Which of the 13 films that contain nitrogen has an ionisation energy of 4.263 eV, give or take 0.050 eV? I checked one candidate at a time with rev-vdW-DF2 calculations in CP2K 2026.2. From calculations done before, the band gap of each candidate is as follows:

| candidate | crystal structure | film | band gap (eV) |
|---|---|---|---|
| Al5B5Sb2N8(11-20) | – | 7 Å, Sb at the surface | 1.04 |
| AlGaAsN(11-20) | P3m1 | 3.6 Å | 2.15 |
| YSc3Ga2In3N9(010) | – | 7 Å, Ga at the surface | 0.28 |
| Lu2YSc3In3N9(010) | – | 7 Å, Lu at the surface | 1.05 |
| Al5B5P2N8(11-20) | – | 7 Å, P at the surface | 1.69 |
| YScInN3(010) | – | 7 Å, Y at the surface | 1.17 |
| ScN(001) | rock salt | 6.8 Å | 0.16 |
| YSc3Al2In3N9(010) | – | 7 Å, Al at the surface | 0.70 |
| YIn2N3(010) | Immm | 9.6 Å | 0.26 |
| AlBN2(11-20) | – | 7 Å, N at the surface | 2.42 |
| YSc2In2N5(110) | C2/m | 9.4 Å | 0.55 |
| InBSbN(11-20) | P3m1 | 3.6 Å | 0.47 |
| Al5B5As2N8(11-20) | – | 7 Å, As at the surface | 1.38 |

Earlier results for films that contain nitrogen show that those with a larger band gap mostly have a higher ionisation energy as well, so I used that to guide the choice. First up was Al5B5Sb2N8(11-20), with a result of 4.979 eV. That is too high, so the next candidate needed a smaller band gap: ScN(001), with 0.16 eV. It gave 3.759 eV. A straight line through the last two results puts the target at a band gap of about 0.52 eV. Of the candidates left, YSc2In2N5(110) comes nearest (0.55 eV), and it gave 4.233 eV. This one fits, and the search ended after three runs.